### Searching crystals that contain antimony for a chosen density of states near the Fermi level

Here the question is which of 13 crystals that contain antimony reaches a density of states near the Fermi level of 0.14 states/eV per atom, within 0.02 states/eV per atom. The candidates are calculated with PBE+D3(BJ) in CP2K 2026.2, one at a time. The table below lists the mean nearest-neighbour distance of each candidate, taken from earlier calculations.

```json
[
  {"candidate": "GaSb2As2P (Imm2)", "mean nearest-neighbour distance (Å)": 2.561},
  {"candidate": "GaSb2AsP2 (P3m1)", "mean nearest-neighbour distance (Å)": 2.525},
  {"candidate": "AlBSbN (R3m)", "mean nearest-neighbour distance (Å)": 1.849},
  {"candidate": "AgAu2Sb (P-6m2)", "mean nearest-neighbour distance (Å)": 2.777},
  {"candidate": "In4Sb3N (P3m1)", "mean nearest-neighbour distance (Å)": 2.597},
  {"candidate": "Ga2SbP (R3m)", "mean nearest-neighbour distance (Å)": 2.442},
  {"candidate": "Ga3Sb2As4P (R3m)", "mean nearest-neighbour distance (Å)": 2.505},
  {"candidate": "Ga4SbPN2 (I-42m)", "mean nearest-neighbour distance (Å)": 2.172},
  {"candidate": "AlInSbN (P3m1)", "mean nearest-neighbour distance (Å)": 2.162},
  {"candidate": "In4Sb3As (P3m1)", "mean nearest-neighbour distance (Å)": 2.770},
  {"candidate": "Zn3SbN (Pm-3m)", "mean nearest-neighbour distance (Å)": 2.306},
  {"candidate": "BiSb (zinc blende)", "mean nearest-neighbour distance (Å)": 3.066},
  {"candidate": "GaAlSb2 (R-3m)", "mean nearest-neighbour distance (Å)": 2.849}
]
```

In earlier results for crystals that contain antimony, the mean nearest-neighbour distance and the density of states near the Fermi level have mostly risen together, so that a larger mean nearest-neighbour distance usually means a higher density of states near the Fermi level. We follow this pattern when choosing the next candidate.

1. The first candidate is GaSb2AsP2, with a density of states near the Fermi level of 0.25 states/eV per atom.
2. Too high. Zn3SbN, with a smaller mean nearest-neighbour distance of 2.306 Å, comes next. It yields 0.24 states/eV per atom.
3. This is above the target. A smaller mean nearest-neighbour distance should help. AlInSbN has a mean nearest-neighbour distance of 2.162 Å, and its result is 0.21 states/eV per atom.
4. This is too high, so a crystal with a smaller mean nearest-neighbour distance comes next: AlBSbN, with 1.849 Å. It gives 0.14 states/eV per atom.

This matches the target within the tolerance, so this crystal is the one we were looking for.